Tuning GaAs (zinc blende) to a wanted mean nearest-neighbour distance by varying the shear strain between [110] and [001]

We want the shear strain between [110] and [001] at which GaAs (zinc blende) has a mean nearest-neighbour distance of 2.478 Å, give or take 0.002 Å. The runs below use optB88-vdW in SIESTA. For this one, runs can be done at 0, +2.25, +4.5 and +6.75 % and nowhere in between.

A first calculation at +2.25 % comes out at 2.489 Å. Too high, but a single run doesn't show the trend. A second run at +4.5 % gives 2.477 Å. That is within the tolerance, so the search stops here.